This search covers 13 crystals that contain arsenic. The target is a minimum direct gap of 0.24 eV, within 0.06 eV. r2SCAN+rVV10 calculations in VASP 6.6.1 are run for one candidate at a time. All calculations start from structures that PBE had already relaxed.

The following table gives the mean atomic mass of all candidates. These values were available before the search.

| candidate | mean atomic mass (u) |
|---|---|
| Ga6AsP5 (P3m1) | 54.0 |
| In2AsP (R3m) | 83.9 |
| GaAlAs2 (R3m) | 61.6 |
| Al6Sb2As3P (Cm) | 55.1 |
| Al3GaAs2P2 (Fmm2) | 45.3 |
| GaIn2AsP2 (Cm) | 72.7 |
| BiAsO4 (Cmcm) | 58.0 |
| In5As3P2 (R3m) | 86.1 |
| Tl6SbAsO6 (Cm) | 108.5 |
| GaInAsP (Pmm2) | 72.6 |
| Sc4CdAs4S (R3m) | 62.4 |
| Ga6AsN5 (P31m) | 46.9 |
| AlGa4As5 (R3m) | 68.0 |

The choice of candidates follows a trend seen in earlier results for crystals that contain arsenic. In these, a higher mean atomic mass usually comes with a smaller minimum direct gap. The calculation for In5As3P2 comes first. It yields 0.15 eV. Too low, so we move to a lower mean atomic mass. The candidate is In2AsP, at 83.9 u. The calculation yields 0.25 eV. This matches the target of 0.24 eV within the tolerance. It is the crystal that was sought.